At which pressure does the density of GaInCu2O4 (P-3m1) come to 6.492 g/cm³, within 0.030 g/cm³? This is determined below with PBEsol in VASP. The settings considered here are restricted to 0, 3, 6, 9 and 12 GPa.

Starting at 0 GPa, the calculation gives 6.338 g/cm³.

It is known that pressure raises the density. With the current value too low, the calculation was therefore repeated at 3 GPa, which yielded 6.473 g/cm³.

The result is therefore sufficiently close to the target of 6.492 g/cm³, and no further runs were needed.